Locating the strain along [100] under uniaxial stress at which Ti2N (rutile) attains a prescribed transverse strain

The question here is at which strain along [100] under uniaxial stress the transverse strain of Ti2N (rutile) reaches -1.67 %, within 0.20 %, and calculations with GFN1-xTB in tblite are used to answer it. At our disposal are runs at the settings -3, -1.5, +1.5 and +3 % and at no others, and it is within this set that the answer has to be found.

Starting at +3 %, one obtains -2.24 %.

It is known that a crystal that is stretched in one direction usually shrinks across it. With the current value too low, this fixes the side on which the search must continue, and the run with +1.5 % returned -1.73 %. That meets the target. The setting sought is +1.5 %, with a result of -1.73 %, found in two runs.